Calculations with r2SCAN+rVV10 in the unnamed code determine which pressure brings the density of ThLi2N2 (P-3) to 7.504 g/cm³, within 0.020 g/cm³. Only the settings 0, 3, 6 and 9 GPa are accessible to the calculations.

The search starts at 0 GPa, which gives 7.031 g/cm³. So far the result is too low. It is known that pressure raises the density. The next setting is therefore 6 GPa, and it yields 7.363 g/cm³.

By a linear estimate through the last two points, the target lies at about 8.5 GPa. The next run uses 9 GPa and yields 7.515 g/cm³. The result matches 7.504 g/cm³ within the tolerance. The search ends here.